### Searching crystals of four elements for a target band gap

We look for a crystal with a band gap of 0.7 eV, allowing 0.1 eV, among 9 crystals of four elements. One candidate at a time is calculated with PBEsol in FLEUR. The crystal structures were relaxed beforehand with PBE, a different method from the one used for the values here. For all candidates the mean atomic mass is known beforehand. The table below gives it.

```
candidate           mean atomic mass (u)
SrTi2PbO6 (P4/mmm)                  48.7
Y2ScInN4 (Cm)                       49.2
ZrTa2MoSi8 (C222)                   64.5
GaFeNiPt (F-43m)                    94.8
FeCoNiPt (R3m)                      92.1
Ca2ZrTiO6 (P4/mmm)                  31.5
BaSn2PbO6 (Amm2)                    67.8
AlBPN (P3m1)                        20.7
Pd2PtIrSi4 (Pm)                     89.1
```

Earlier data on crystals of four elements show a tendency that helps here. Those with a higher mean atomic mass mostly have a smaller band gap, and the next candidate is chosen accordingly.

For SrTi2PbO6, the first candidate, the calculated band gap is 1.8 eV.

Since the result lies above the target, we turn to a crystal with a higher mean atomic mass. This is Pd2PtIrSi4, at 89.1 u, and it gives 0.0 eV.

The last two points, on a straight line, reach the target at a mean atomic mass near 73.4 u. The nearest candidate still untried is BaSn2PbO6 (67.8 u), which gives 0.7 eV.

With this result the search is complete, and this is the crystal that was looked for.